**Screening of films that contain tantalum for a target value of density of states near the Fermi level**

The aim is to identify which of 9 films that contain tantalum has a density of states near the Fermi level of 0.67 states/eV per atom, within 0.02 states/eV per atom. The density of states near the Fermi level is calculated for one candidate at a time with PBE in Quantum ESPRESSO 7.5.

For each candidate, the mean nearest-neighbour distance has been obtained in earlier calculations. These values are listed here.

```json
[
  {"candidate": "TaMo(010)", "crystal structure": "–", "film": "9 Å, Ta at the surface", "mean nearest-neighbour distance (Å)": 2.74},
  {"candidate": "ZrTaC2(110)", "crystal structure": "P4/mmm", "film": "9.2 Å", "mean nearest-neighbour distance (Å)": 2.21},
  {"candidate": "ZrTaCN(11-20)", "crystal structure": "P3m1", "film": "6.3 Å", "mean nearest-neighbour distance (Å)": 2.12},
  {"candidate": "Ta2WMo2(100)", "crystal structure": "C2/m", "film": "19.6 Å", "mean nearest-neighbour distance (Å)": 2.70},
  {"candidate": "Ta4WC5(100)", "crystal structure": "I4/m", "film": "7.1 Å", "mean nearest-neighbour distance (Å)": 2.09},
  {"candidate": "TaAlRu2(110)", "crystal structure": "P4/mmm", "film": "6.6 Å", "mean nearest-neighbour distance (Å)": 2.61},
  {"candidate": "HfTaC2(10-10)", "crystal structure": "R-3m", "film": "5.6 Å", "mean nearest-neighbour distance (Å)": 2.08},
  {"candidate": "TaWN2(11-20)", "crystal structure": "P-6m2", "film": "7.3 Å", "mean nearest-neighbour distance (Å)": 2.13},
  {"candidate": "Ta2NbRu3(110)", "crystal structure": "P4/mmm", "film": "8.7 Å", "mean nearest-neighbour distance (Å)": 2.64}
]
```

In earlier results for films that contain tantalum, the mean nearest-neighbour distance and the density of states near the Fermi level mostly rise together: a larger mean nearest-neighbour distance goes with a higher density of states near the Fermi level. This trend is used in selecting the next candidate.

A first calculation for Ta2NbRu3(110) gave a density of states near the Fermi level of 0.63 states/eV per atom.

To bring the value up, the next pick had a larger mean nearest-neighbour distance. It was Ta2WMo2(100), whose mean nearest-neighbour distance was 2.70 Å, and the result was 0.67 states/eV per atom.

With this result inside the tolerance, the search among the crystals was concluded after two runs.